## The longitudinal speed of sound of crystals of two elements: a screening for a target value

The search covers 12 crystals of two elements. The target is a longitudinal speed of sound of 6.89 km/s with a tolerance of 0.40 km/s, and each candidate is calculated singly with GFN1-xTB in tblite.

For each candidate the mean atomic mass is known in advance, as listed below.

<table>
<tr><th>candidate</th><th>structure</th><th>mean atomic mass (u)</th></tr>
<tr><td>Ge7Sn</td><td>P-43m</td><td>78.4</td></tr>
<tr><td>GeSn</td><td>zinc blende</td><td>95.7</td></tr>
<tr><td>Si7Sn</td><td>Pm</td><td>39.4</td></tr>
<tr><td>Ge7Sn</td><td>Cm</td><td>78.4</td></tr>
<tr><td>Si3Ge7</td><td>Cm</td><td>59.3</td></tr>
<tr><td>SiC4</td><td>R-3m</td><td>15.2</td></tr>
<tr><td>SiC7</td><td>P3m1</td><td>14.0</td></tr>
<tr><td>InP</td><td>zinc blende</td><td>72.9</td></tr>
<tr><td>TiN</td><td>rock salt</td><td>30.9</td></tr>
<tr><td>Ge15Pb</td><td>P3m1</td><td>81.0</td></tr>
<tr><td>AlAs</td><td>Pa-3</td><td>51.0</td></tr>
<tr><td>GeC</td><td>rock salt</td><td>42.3</td></tr>
</table>

Earlier work on crystals of two elements links the mean atomic mass to the longitudinal speed of sound inversely. Where the mean atomic mass is higher, the longitudinal speed of sound mostly falls. This guides the selection.

1. The search starts with AlAs, which gives 5.12 km/s.
2. The result is below the target. Moving to a lower mean atomic mass leads to GeC, whose mean atomic mass is 42.3 u. The calculation gives 6.81 km/s.

This crystal meets the target of 6.89 km/s within the tolerance. Two runs were needed in total.